I looked for a crystal with a volume per atom of 11.385 Å³, within 1.000 Å³, among 12 crystals of 5 elements, working through them one at a time with PET-MAD-S 1.6 in UPET 0.3.1.

For every candidate the mean atomic mass was already available, as the table below shows.

| candidate | structure | mean atomic mass (u) |
|---|---|---|
| Sc2AlGaIn2N6 | Pm | 41.7 |
| ScAlGaInN4 | Pm | 39.1 |
| Zr4Ti2NbMoSi8 | Cm | 54.6 |
| ScAlGaInO6 | Cm | 35.2 |
| AlGa3In4AsN7 | Pm | 54.3 |
| Cs2SnPbBr4Cl2 | I4/mmm | 98.2 |
| CuAg3Ge4P4S4 | R3m | 58.1 |
| SnPb4Te2SeS2 | Imm2 | 134.6 |
| LiLaHf3PbO9 | P3m1 | 68.8 |
| K2SnI4BrCl | I4mm | 91.1 |
| Na8Tl2Br2Cl3F5 | Pm | 47.7 |
| Al3In3Sb2AsP3 | Pmm2 | 69.7 |

In earlier results for crystals of 5 elements, the ones with a higher mean atomic mass mostly have a larger volume per atom too, so I picked candidates with that in mind.

I started with Na8Tl2Br2Cl3F5, whose volume per atom came out at 20.192 Å³.

This was too high, which called for a lower mean atomic mass. I chose ScAlGaInO6 at 35.2 u, and the result was 11.790 Å³.

That matches 11.385 Å³, so this crystal is the one the search was after.